Finding a crystal with a set longitudinal speed of sound among crystals that contain niobium

Search over 12 crystals that contain niobium for a longitudinal speed of sound of 8.056 km/s, to within 0.100 km/s. Calculations: SevenNet-l3i5 in SevenNet, one crystal at a time.

Table of mean nearest-neighbour distances for the candidates, taken from earlier calculations:

```
candidate	structure	mean nearest-neighbour distance (Å)
Ba2NbRuO6	P4/mmm	2.188
NbTeF2	P4/mmm	2.238
NbCrCN	P4/mmm	2.145
NbMo3	Fm-3m	2.779
NbW3Si6Ge2	C2/m	2.643
Zr2NbSiO8	Cmmm	1.920
HfTiTa4Nb2C8	P-1	2.219
TiNb2CN2	P3m1	2.178
TaNbAsP	Cm	2.575
Ti2NbP2C	P3m1	2.341
Ba2ZrNbO6	P4/mmm	2.256
NbIr3	Cu3Au type	2.780
```

For crystals that contain niobium, a larger mean nearest-neighbour distance has mostly gone with a lower longitudinal speed of sound in earlier results. This guides the choice here.

Started with NbIr3. Its longitudinal speed of sound comes out at 4.984 km/s. Too low, so next a crystal with a smaller mean nearest-neighbour distance: Zr2NbSiO8 (mean nearest-neighbour distance 1.920 Å), which gives 8.095 km/s. This is the crystal sought (target 8.056 km/s). Search stopped after two runs.